Among 12 crystals of three elements, a crystal with a formation energy of -1.0339 eV/atom, within 0.0700 eV/atom, was sought. Candidates were calculated one after another using LDA in SIESTA 5.4.2. Earlier calculations had already given mean nearest-neighbour distance for every candidate. These values are listed below.

```
candidate  structure  mean nearest-neighbour distance (Å)
LiGa2Co      Heusler                                 2.48
ZnCdTe2        P-4m2                                 2.68
Ti3Al4Ni2       C222                                 2.51
CoNiSi4       P4/mmm                                 2.29
Cu2AuCl3        P3m1                                 2.23
Sn4Te3Se        C2/m                                 3.05
AlCuRu2        I-4m2                                 2.60
CuSnO2        P4/nmm                                 2.00
HfTiO4        I4_1md                                 1.95
In2Ge2O7        C2/m                                 1.83
InAgS2          R-3m                                 2.65
GaInN2            Cm                                 1.99
```

Among crystals of three elements, a larger mean nearest-neighbour distance had mostly gone with a higher formation energy in earlier results, and the choice was guided by this.

The search began with CoNiSi4, whose formation energy came out as -0.5559 eV/atom. Being too high, the value called for a crystal with a smaller mean nearest-neighbour distance. CuSnO2, at 2.00 Å, was chosen and gave -1.0664 eV/atom. This crystal met the tolerance, and the search ended with it. In total, two runs were made.